Tuning the lattice parameter a of NbN (WC type) by share of Nb replaced by Mo

To find out which share of Nb replaced by Mo brought the lattice parameter a of NbN (WC type) to 2.9339 Å (within 0.0009 Å), I did a series of calculations in the unnamed plane-wave code with HSE06. The calculations could only be run at 0, 5.56, 12.5 and 25 %.

I started at 5.56 %, which gave 2.9294 Å. Too low, and one point was not enough to know the direction. A second run at 25 % gave 2.9165 Å. Wrong direction. The next run, at 0 % on the other side, gave 2.9342 Å. The result was within the tolerance, which ended the search after three runs.